# The Debye temperature of crystals of space group P-6m2 and the search for a target value

We search 12 crystals of space group P-6m2 for a Debye temperature of 389.51 K, within 20.00 K, and calculate the Debye temperature for one candidate at a time with PBEsol in VASP 6.6.1. Earlier calculations supply the volume per atom for all candidates, and I list them here.

```
candidate   volume per atom (Å³)
Ni3Ge2                    12.665
BaLiBi                    32.601
BaLiAs                    26.446
Al2InCuO4                 10.846
ZrHf3N4                   11.453
TiCo6W                    11.029
BaLiSb                    30.824
Ta2NbCN2                  10.846
LaPtSb                    24.660
CsZnSb                    35.187
RbSr2AsBr2                34.375
CaScSiH                   18.574
```

Earlier results show a trend for crystals of space group P-6m2. When their volume per atom is larger, their Debye temperature is mostly lower, so I let this guide the choice. For the first candidate, CsZnSb, we obtain 187.45 K. Since the last value is too low, the next candidate is BaLiAs, with a smaller volume per atom of 26.446 Å³. We obtain 255.52 K. To raise the result, we look for a crystal with a smaller volume per atom. CaScSiH, at 18.574 Å³, gives 404.29 K. That is close enough to 389.51 K, and the search ends with this crystal.